LDA calculations in VASP 6.6.1 are used to find the thickness of a film with (100) faces at which WMoSi4 (C2/m) has a density of states near the Fermi level of 0.41 states/eV per atom, to within 0.04 states/eV per atom. Calculations can be done at 3.9, 7.8, 11.7 and 15.6 Å only.

Initial setting 15.6 Å gives 0.30 states/eV per atom. With the first run at one end of the range and its value too low, there is only one direction left to search. 11.7 Å comes next and yields 0.41 states/eV per atom. This meets the target within the tolerance, and no further runs are needed.